**Finding the strain along [010] under uniaxial stress that gives Ni2Pt2SiGe3 (Pm) a target volume per atom**

The question here is at which strain along [010] under uniaxial stress the volume per atom of Ni2Pt2SiGe3 (Pm) reaches 15.11 Å³, within 0.01 Å³, and we answer it with PET-OMat-S calculations in UPET 0.3.1. Only the settings 0, +1.2, +2.4 and +3.6 % are available for runs, so the search is limited to these.

At +3.6 %, the first calculation yields 15.16 Å³.

Our current value is too high. Physics points the way here: stretching a crystal usually gives it more volume. Following that, we moved to +2.4 % and obtained 15.11 Å³. This meets the tolerance, and the search is finished.